## Finding the pressure that gives PbSe (rock salt) the wanted Poisson's ratio

The question here is at which pressure the Poisson's ratio of PbSe (rock salt) reaches 0.301, within 0.002. I answer it with calculations using PBEsol in Quantum ESPRESSO 7.5. For reference, the settings that can be run are 0, 2, 4 and 6 GPa. Values in between cannot be computed directly.

At 4 GPa the result is 0.296.
The result lies below the target, and the direction is not yet known. A run at 2 GPa gives 0.281.
The last step went the wrong way, so the next run is at 6 GPa, on the other side. It gives 0.305.
Result: no suitable setting. 4 GPa and 6 GPa are adjacent, and the target of 0.301 falls between their values, though neither is within the tolerance. Of the two, 6 GPa is closer, giving 0.305. Linear interpolation suggests the target would be met at about 5.1 GPa.